This part looks for a crystal among 8 crystals that contain cadmium whose volume per atom is 12.7 Å³, with a tolerance of 0.6 Å³. Candidates are calculated one after the other with rev-vdW-DF2, using VASP 6.6.1.

The following table gives the mean atomic mass of all candidates, which is known beforehand.

| candidate | mean atomic mass (u) |
|---|---|
| CdSn3S4 (P4mm) | 75 |
| CdWMoO6 (P-42_1m) | 54 |
| CdCu2SnO4 (P4mm) | 53 |
| MgCdO2 (P4/mmm) | 42 |
| K2CdBr2F2 (P4/mmm) | 55 |
| CdSnS2 (P-6m2) | 74 |
| In2CdSnO6 (P-3m1) | 56 |
| CdCuH2F2 (Cmmm) | 36 |

The choice of candidates was guided by a trend seen in earlier results for crystals that contain cadmium: those with a higher mean atomic mass mostly have a larger volume per atom.

1. CdCuH2F2 is calculated first, with a result of 11.1 Å³.
2. This is too low, so the next candidate has a higher mean atomic mass: MgCdO2, with 42 u. It gives 12.3 Å³.

With this value inside the tolerance, this crystal is the one that was looked for.